**Screening crystals that contain oxygen by minimum direct gap**

Using VASP 6.6.1 at the mBJ level, we looked for a crystal among 15 crystals that contain oxygen whose minimum direct gap is 4.22 eV, within 0.10 eV, one calculation at a time. The geometries used here come from an earlier relaxation with r2SCAN.

The candidates with their known mean atomic mass:

\begin{tabular}{lr}
\hline
candidate & mean atomic mass (u) \\
\hline
ScAlGa2O6 (Cm) & 30.74 \\
LaSc5Al2O12 (Cm) & 30.48 \\
RbCuO (I4/mmm) & 55.00 \\
NaLaSn2O6 (Fm-3m) & 49.53 \\
CuAg7O4 (R-3m) & 73.55 \\
HfPbO3 (I4/m) & 86.74 \\
Cd2SiO4 (I4/mmm) & 45.27 \\
ScAlO3 (R3c) & 23.99 \\
YGe3H3O6 (R3m) & 31.22 \\
HfSn3O8 (C222) & 55.22 \\
GeO2 (rutile) & 34.88 \\
TiSiGeO6 (P2) & 27.18 \\
LaMgAlO4 (I4mm) & 36.31 \\
ZrTiGe2O8 (P2) & 34.36 \\
Ba2SrTi3O9 (Amm2) & 43.32 \\
\hline
\end{tabular}

The choice is guided by earlier results for crystals that contain oxygen: in these, a higher mean atomic mass usually comes with a smaller minimum direct gap.

The first candidate is LaSc5Al2O12, with a minimum direct gap of 5.05 eV.

Above the target, hence a higher mean atomic mass: Cd2SiO4, with 45.27 u, gives 3.97 eV.

The last two results, taken on a straight line, point to a mean atomic mass near 41.85 u. Next is Ba2SrTi3O9, closest at 43.32 u. It gives 3.23 eV.

The rule of thumb fails for Ba2SrTi3O9, whose result moved away from the target. Clearly the mean atomic mass is not the whole story, and the search continues. Since the value falls short, we chose ScAlGa2O6, with a lower mean atomic mass of 30.74 u, and obtained 5.15 eV.

A straight line through the last two results puts the target at a mean atomic mass of about 36.83 u. Of those left, LaMgAlO4 comes nearest (36.31 u), and it gives 4.24 eV.

This meets the target of 4.22 eV, so it is the crystal in question.